## A target density among crystals that contain iridium

Which of 11 crystals that contain iridium has a density of 8.383 g/cm³, within 0.400 g/cm³? We calculate the density for one candidate at a time, using LDA in VASP 6.6.1.

Each candidate comes with a known mean atomic mass, as listed here.

| candidate | structure | mean atomic mass (u) |
|---|---|---|
| PdIr3Si3Ge | Pm | 105.0 |
| Al2Ir | P4/mmm | 82.1 |
| Al4Ni2AgIr | P4/mmm | 65.7 |
| In3Ir | P4_2/mnm | 134.2 |
| LaIrSi3 | I4mm | 83.1 |
| NiIr2 | CdI2 type | 147.7 |
| PtIr | R-3m | 193.7 |
| ZrAlIr4 | F-43m | 147.8 |
| Co2IrSi6 | P-3m1 | 53.2 |
| NiIr | R-3m | 125.5 |
| PtIrSi2 | Pmn2_1 | 110.9 |

Among crystals that contain iridium, a higher mean atomic mass has mostly gone with a higher density in earlier results. This helps us decide which candidate to try. The first candidate is PtIr, which gives 22.325 g/cm³. Too high. To bring the value down, we move to a lower mean atomic mass. The next candidate is Al2Ir with 82.1 u, and it gives 8.197 g/cm³. The result lies within the tolerance, so we have found the crystal we wanted after two runs.